Finding the strain along [110] under uniaxial stress for a target mean nearest-neighbour distance in LaAlO3 (cubic perovskite)

At which strain along [110] under uniaxial stress does the mean nearest-neighbour distance of LaAlO3 (cubic perovskite) come to 2.031 Å, within 0.001 Å? This is answered with calculations in the unnamed plane-wave code, using r2SCAN+D3(BJ). Runs can be carried out at -3, -1.5, 0, +1.5 and +3 % and at no other settings.

The first run is at 0 %. It gives 2.044 Å.

The current value is too high. From physics, stretching a crystal usually moves its atoms apart. The search therefore moves to −3 %. This run gives 2.017 Å.

A linear estimate from the last two runs puts the target near −1.4 %. The closest setting that can be used is −1.5 %. The run there gives 2.031 Å.

The result lies within the tolerance. The search took three runs in total.

All runs from this section appear in the table below. They are given in the order in which they were made.

| strain (%) | mean nearest-neighbour distance (Å) |
|---|---|
| 0 | 2.044 |
| −3 | 2.017 |
| −1.5 | 2.031 |